At which strain along [1-100] under uniaxial stress does Ti2CN (R-3m) have a Fermi velocity of 5.79 ×10⁵ m/s, within 0.01 ×10⁵ m/s? The calculations below, done with PBE in VASP 6.6.1, answer this. We can only run the calculations at -2.4, -1.2, 0, +1.2 and +2.4 %.

Run one, at +1.2 %: 5.84 ×10⁵ m/s.

The value is too high. With only one run the direction is unknown, so I tried +2.4 %, which gives 5.79 ×10⁵ m/s. This lies within the tolerance of the target, which ends the search.